**Which of the crystals of two elements has the wanted minimum direct gap**

Which of 9 crystals of two elements has a minimum direct gap of 1.84 eV, within 0.09 eV? We calculate the minimum direct gap one candidate at a time with PBE in FLEUR. Before the calculations, the structures were relaxed with r2SCAN+D3(BJ).

Known values of the mean atomic mass for the candidates:

| candidate | mean atomic mass (u) |
|---|---|
| PbO (P4/nmm) | 111.60 |
| In2S3 (R-3m) | 65.16 |
| WS2 (R3m) | 82.65 |
| YCl3 (C2/m) | 48.81 |
| BaO (P4/nmm) | 76.66 |
| HfS2 (CdI2 type) | 80.87 |
| HfCl4 (P2/c) | 64.06 |
| ZrCl4 (P2/c) | 46.60 |
| SrO (P4/nmm) | 51.81 |

In crystals of two elements, a smaller minimum direct gap mostly goes with a higher mean atomic mass, according to earlier results. This guides the search.

We calculate SrO first and get 3.53 eV.

Since the result is too high, the next candidate has a higher mean atomic mass: HfS2, at 80.87 u, giving 1.86 eV.

This crystal fits, and the search is done after two runs.